**A search over share of Li replaced by Na for a given maximum zone-centre vibration frequency in Li2S (antifluorite)**

For Li2S (antifluorite), we look for the share of Li replaced by Na that brings the maximum zone-centre vibration frequency to 464.08 cm⁻¹, allowing a tolerance of 7.00 cm⁻¹. Each run is a calculation with PBEsol in VASP 6.6.1. We should keep in mind that runs can only be made at the following settings: 0, 16.7, 50, 83.3 and 100 %.

We begin at 100 % and obtain 234.49 cm⁻¹.

The first run used a setting at one end of the available range, and its value came out too low. Only settings on one side remain, so the next run uses 83.3 %. It gives 294.40 cm⁻¹.

The straight line through the two most recent results crosses the target close to 36 %. So we run at 50 %, the nearest setting, and get 328.17 cm⁻¹.

The step helped but fell short, so we push on to 16.7 %, which yields 444.55 cm⁻¹.

That moved toward the target without reaching it. The next run is further on, at 0 %, and gives 461.05 cm⁻¹.

That meets the tolerance, and we can stop after five runs.